Formation energy as a selection criterion for crystals of four elements

Among 13 crystals of four elements, the one with a formation energy of −1.662 eV/atom, within 0.100 eV/atom, is sought. The formation energy is calculated with LDA in SIESTA for one candidate at a time.

Values of mean nearest-neighbour distance from earlier calculations are given for each candidate in the following table.

| candidate | mean nearest-neighbour distance (Å) |
|---|---|
| ZrHfTi2O8 (I-4) | 1.8861 |
| Ti2WMoSi4 (Pm) | 2.4904 |
| CuGeSeS (Pm) | 2.3809 |
| AlGa4As3N2 (R3m) | 2.1634 |
| Li2BiSbS4 (Pmma) | 2.6598 |
| NbBiTe3Se (Pmn2_1) | 2.7494 |
| Be2Cd4Te3Se3 (P3m1) | 2.4789 |
| Al3Ga3WO12 (R3) | 1.8802 |
| MgCdSn2O4 (Pm) | 2.0705 |
| GeSnSeS (Pm) | 2.6034 |
| Al2GaIn4P7 (R3m) | 2.4242 |
| Hf2Ti2CN3 (R3m) | 2.1610 |
| Al2GaInN4 (P2/m) | 2.0740 |

Candidates are selected using a trend found in earlier results for crystals of four elements: those with a larger mean nearest-neighbour distance mostly have a higher formation energy.

The first candidate is Li2BiSbS4, for which a formation energy of −0.834 eV/atom is obtained. A smaller mean nearest-neighbour distance is sought in the next candidate because the last result lies above the target. This leads to Al2GaIn4P7, with 2.4242 Å, which gives −0.319 eV/atom. The calculation of Al2GaIn4P7 does not follow the rule of thumb, as the result moved away from the target. Other factors besides the mean nearest-neighbour distance are thus involved, and the search continues. A smaller mean nearest-neighbour distance is sought in the next candidate because the last result lies above the target. This leads to Al2GaInN4, with 2.0740 Å, which gives −0.995 eV/atom. This result is above the target, so a crystal with a smaller mean nearest-neighbour distance is taken next: ZrHfTi2O8, whose mean nearest-neighbour distance is 1.8861 Å. It gives −3.742 eV/atom. A linear estimate from the last two results places the target near a mean nearest-neighbour distance of 2.0284 Å. The closest remaining candidate is MgCdSn2O4, at 2.0705 Å, which yields −1.676 eV/atom. With this result inside the tolerance, the crystal is identified as the one sought, after five runs.